At which biaxial strain in the (100) plane does the volume per atom of AlNi2As (Pmc2_1) come to 13.338 Å³, within 0.020 Å³? We answer this with PBEsol calculations in VASP 6.6.1. Calculations are available only at 0, +1, +2 and +3 %.

The first run, at 0 %, gives 13.023 Å³. The value so far is too low. Since stretching a crystal usually gives it more volume, the next run used +1 %, which gave 13.132 Å³. The linear estimate from the last two runs places the target near +2.9 %. We run at +3 %, the closest available setting, and obtain 13.325 Å³. The result meets the target of 13.338 Å³ within the tolerance, ending the search after three runs.